Using PBEsol in VASP 6.6.1, we searched for the pressure at which the minimum direct gap of BN (wurtzite) equalled 8.28 eV within 0.01 eV. Only 0, 2.5, 5, 7.5 and 10 GPa were open to calculation, so the answer had to be chosen from among these values.

A first run was made at 0 GPa. It gave 8.20 eV. With the first run at the end of the available range and its result too low, every remaining candidate lay on one side. We took 2.5 GPa next and obtained 8.23 eV. Treating the last two results as lying on a straight line gave an estimate of about 6.7 GPa, so the next run was made at 7.5 GPa, yielding 8.29 eV. The value was within the tolerance of the target, which ended the search.